The strain along [001] under uniaxial stress at which the transverse strain of AlGaInSb3 (Imm2) reaches -0.260 %, within 0.030 %, was sought by calculations at the PBEsol level with the unnamed plane-wave code. Runs are available at -1, -0.5, +0.5 and +1 % only.

A first calculation was made at -1 %, yielding 0.341 %. A value that is too high has been obtained up to this point. Since a crystal that is stretched in one direction usually shrinks across it, the setting +0.5 % is selected next, and the result is -0.166 %. According to a straight line through the last two runs, the target lies at about +0.78 %. The closest setting available, +1 %, gave -0.330 %. The target of -0.260 % is bracketed by the results for +0.5 % and +1 %, two neighbouring settings, yet it is not met within the tolerance by either. Of the two, +1 % comes closest, with -0.330 %. If a straight line is drawn between the results, the target is reached at about +0.79 %.